At which pressure does the minimum direct gap of Mg3PbS4 (R3m) come to 1.66 eV, within 0.01 eV? This is answered with calculations in SIESTA, using PBE. All structures had already been relaxed with PBEsol. This is a different method from the one used for the values. We can run calculations at the following settings only: 0, 1.5, 3, 4.5 and 6 GPa.

The first setting tried is 0 GPa. The calculation gives 1.77 eV. With the starting setting at the edge of what is available and its result above the target, the search can only proceed in one direction. It moves to 1.5 GPa, where the calculation returns 1.73 eV. A linear estimate from the last two runs puts the target near 4.1 GPa. The closest setting that can be used is 4.5 GPa. The run there gives 1.66 eV. With 1.66 eV at 4.5 GPa, the target is met. The search took three runs.